**Screening crystals of space group Pmm2 for a target bulk modulus**

Among 8 crystals of space group Pmm2, one with a bulk modulus of 109.96 GPa, within 3.00 GPa, is sought. Calculations use PET-OMat-S in UPET, one candidate per run. Earlier calculations give the volume per atom for each candidate:

| candidate | volume per atom (Å³) |
|---|---|
| AlNi2Sb | 14.9 |
| HfTiCuAs3 | 17.3 |
| CoNi6Pt | 11.5 |
| LuZrHf2 | 23.9 |
| Co2NiCuPt2 | 12.8 |
| CoMoSiGe | 13.3 |
| ZnNiCuPt | 13.0 |
| Ta3NbP4 | 16.0 |

The choice is guided by earlier results for crystals of space group Pmm2: where the volume per atom is larger, the bulk modulus is mostly lower.

1. The first candidate is Ta3NbP4, with a bulk modulus of 196.32 GPa.
2. The result is above target. Next is LuZrHf2, with a larger volume per atom of 23.9 Å³, giving 83.41 GPa.
3. HfTiCuAs3 follows, chosen for its smaller volume per atom of 17.3 Å³. Result: 108.97 GPa.

With this result inside the tolerance, this crystal is the answer. The search ends.